Here I determine, with MACE-MPA-0 calculations in MACE, the biaxial strain in the (001) plane at which Si4Ge3SnC2 (Cm) has a strain normal to the plane of 1.074 % within 0.200 %. Only the settings -2, -1, +1 and +2 % can be calculated here.

Starting at +2 %, I get -1.945 %. So far the result is too low, and a crystal that is stretched in a plane usually gets thinner across it. I therefore tried -1 % next and got 1.040 %. That is close enough to 1.074 %: -1 % gives 1.040 %. I needed two runs.